The aim was to find the biaxial strain in the (001) plane for which the density of ZnCdTe2 (Pmn2_1) equals 5.63 g/cm³ to within 0.01 g/cm³. To this end, r2SCAN calculations were run with GPAW 26.7.0. For this search, computations are limited to the settings -1, 0, +1 and +2 %.

A first calculation was made at 0 %, yielding 5.71 g/cm³.

A value that is too high has been obtained up to this point. Since stretching a crystal usually lowers its density, the setting +1 % is selected next, and the result is 5.63 g/cm³.

This lies within the tolerance, and the search is ended.